Search among 8 crystals of four elements for a band gap of 2.055 eV, within 0.080 eV. Each candidate is calculated separately with LDA, using GPAW 26.7.0 with local orbitals. The geometries come from an earlier relaxation with HSE06. The following table lists the mean atomic mass of the candidates, which is known beforehand.

```
candidate,mean atomic mass (u)
Li8ZrSnO8 (Amm2),22
AlCdSbSe (R3m),85
ZnSiSbAs (C2),73
InCdSbSe (R3m),107
GaCdSbSe (R3m),96
Li8SnPbO8 (Amm2),28
ZnSiSbAs (Pc),73
ZnSiSbAs (I2_12_12_1),73
```

For crystals of four elements, earlier results indicate that the band gap is mostly smaller where the mean atomic mass is higher. The choice of candidates follows this trend.

We start with AlCdSbSe. The result is 0.285 eV.

Too low, so a lower mean atomic mass is chosen: Li8ZrSnO8, at 22 u. Result: 3.322 eV.

The value is above the target. The next candidate, ZnSiSbAs (C2), has a higher mean atomic mass of 73 u and yields 0.231 eV.

To raise the result, Li8SnPbO8 is taken next, with a lower mean atomic mass of 28 u. It gives 2.000 eV.

This crystal meets the target 2.055 eV within the tolerance, so it is the one sought. The search ends after four runs.